**Pressure needed for a given mean nearest-neighbour distance in BaInP (I4_1md)**

For BaInP (I4_1md), the pressure is sought at which the mean nearest-neighbour distance comes to 2.803 Å (within 0.003 Å). The runs use PBEsol in Quantum ESPRESSO. The accessible settings are limited to 0, 1.5, 3 and 4.5 GPa.

The first run, at 3 GPa, gives 2.784 Å.

So far the value is too low, and pressure usually brings the atoms closer together. Hence the next run uses 1.5 GPa. Result: 2.805 Å. This matches the target of 2.803 Å within the tolerance, so the search ends after two runs.